The question is at which pressure the volume per atom of BeTe (NiAs type) reaches 17.0 Å³, to within 0.2 Å³. We answer it by calculation with HSE06 in VASP. The calculations are limited to a fixed set of settings, namely 0, 5, 10 and 20 GPa, and no values in between are available.

At 0 GPa, the starting point, the result is 19.0 Å³. The value so far is too high. Since pressure lowers the volume per atom, the next setting should lie on the side this indicates, and so we take 5 GPa, which gives 17.9 Å³.

If we draw a straight line through the last two points, it meets the target near 9.1 GPa. We take 10 GPa, the closest setting we have, and obtain 17.0 Å³. That lies within the tolerance of the target, so the search ends here.